The task is to find the pressure at which H2C5S2BrN2 (P2_1/c) has a band gap of 1.32 eV, within 0.01 eV. The calculations are carried out with r2SCAN+D4 in the unnamed code. The set of available settings is limited to 0, 1, 2, 3 and 4 GPa.

The first run, at 0 GPa, gives 1.43 eV. At the extreme setting the value is too high. With no setting further out to try, the search has to continue on the opposite side, and 2 GPa is the next candidate. Its result is 1.36 eV. A linear estimate from the last two runs puts the target at about 3.1 GPa. The nearest setting we can use is 3 GPa, giving 1.34 eV. From a straight line through the two most recent points, the target lies near 4.0 GPa. At 4 GPa, the nearest available setting, the result is 1.32 eV. This result is close enough to the target, so no further runs are needed.